**Matching a prescribed formation energy within a set of crystals that contain niobium**

Which of 11 crystals that contain niobium has a formation energy of -0.71 eV/atom, within 0.08 eV/atom? I calculate the formation energy candidate by candidate with PBE in VASP. For every candidate I already have the mean atomic mass:

```json
[
  {"candidate": "KNaNbVO6", "structure": "Pmmm", "mean atomic mass (u)": 30.19},
  {"candidate": "TaNbAl2Fe4", "structure": "R-3m", "mean atomic mass (u)": 68.90},
  {"candidate": "Sc2TaNbN4", "structure": "P3m1", "mean atomic mass (u)": 52.47},
  {"candidate": "Na2TaNbP4", "structure": "C2/m", "mean atomic mass (u)": 55.47},
  {"candidate": "NbCo2", "structure": "cubic Laves", "mean atomic mass (u)": 70.26},
  {"candidate": "ZrNbO4", "structure": "P2_12_12", "mean atomic mass (u)": 41.35},
  {"candidate": "NbNiSi", "structure": "Pnma", "mean atomic mass (u)": 59.89},
  {"candidate": "Ta2NbSi6", "structure": "C2/m", "mean atomic mass (u)": 69.26},
  {"candidate": "NbVN2", "structure": "Pmma", "mean atomic mass (u)": 42.97},
  {"candidate": "Sc2Nb2Fe4Si7", "structure": "I4/mmm", "mean atomic mass (u)": 46.38},
  {"candidate": "TaNbSi2", "structure": "Amm2", "mean atomic mass (u)": 82.51}
]
```

Guide for the search: among crystals that contain niobium, earlier results show that a higher mean atomic mass mostly comes with a higher formation energy.

1. I start with NbVN2. Its formation energy comes out as -1.08 eV/atom.
2. Since the result falls short of the target, I choose Sc2Nb2Fe4Si7, with a higher mean atomic mass of 46.38 u. It yields -0.67 eV/atom.

This is the crystal sought. The search is complete.